The following question is considered: at which biaxial strain in the (10-10) plane is an in-plane stress of 0.6 GPa obtained for BaSi2 (CdI2 type), within 0.2 GPa? It is answered by calculations with r2SCAN in VASP. The settings open to calculation are restricted to -1.5, -0.75, +0.75 and +1.5 %.

At −1.5 %, the first run yields −1.6 GPa. The value obtained so far is too low. Since more stretching needs more tensile stress, the next run is made at +0.75 %, which gives 0.7 GPa. With this result the target of 0.6 GPa is reached within the tolerance, and the search is ended.